I search for the pressure that brings the density of GaInTe2 (I4/mcm) to 6.2 g/cm³ ± 0.1 g/cm³, calculating with HISS+SOC in the unnamed code. Runs are available at 0, 1, 2 and 4 GPa and at no other settings.

Starting at 0 GPa, I get 6.0 g/cm³. Result so far: too low. It is known that pressure raises the density, which points to 2 GPa. That run gives 6.4 g/cm³.

Drawing a straight line through the last two results puts the target near 1.0 GPa. At 1 GPa, the nearest setting, I obtain 6.2 g/cm³. That is within the tolerance, so the search ends here.